In this section I look among 10 point defects in crystals that contain potassium for one whose defect formation energy is 2.39 eV, to within 0.20 eV. Each candidate was calculated in turn with PBEsol, using Quantum ESPRESSO. From earlier calculations, the maximum shift of a host atom of each candidate is already known. I list these values in the following table.

```
candidate	crystal structure	defect	max. shift of a host atom (Å)
KBr	CsCl type	H interstitial, cell of 33 atoms	0.3
K2Ag2TeSe	P4mm	Ag interstitial, cell of 25 atoms	0.9
K4PtGeF12	P-3m1	F interstitial, cell of 37 atoms	1.3
KInTe2	I4/mcm	Te vacancy, cell of 31 atoms	0.4
Rb2KTaO8	I-42m	Rb vacancy, cell of 23 atoms	0.1
KNbO3	Amm2	K vacancy, cell of 29 atoms	0.0
KPd2O3	R-3m	Pd vacancy (6-fold site), cell of 23 atoms	0.5
K2GeF6	P-3m1	K vacancy, cell of 26 atoms	0.2
KHF2	I4/mcm	K vacancy, cell of 31 atoms	0.2
K4NaCl5	C2/m	Li interstitial, cell of 31 atoms	0.4
```

Among point defects in crystals that contain potassium, a larger maximum shift of a host atom has mostly gone together with a lower defect formation energy in earlier results, and I let this guide my choice.

1. A first calculation, for the Li interstitial in K4NaCl5, gives 1.50 eV.
2. The result is below the target. Moving to a smaller maximum shift of a host atom, I took the K vacancy in KHF2, at 0.2 Å, which gives 6.83 eV.
3. This is too high, so I turned to a crystal with a larger maximum shift of a host atom: the H interstitial in KBr, whose maximum shift of a host atom is 0.3 Å. It gives 2.40 eV.

The search is over: this is the crystal that meets the target of 2.39 eV.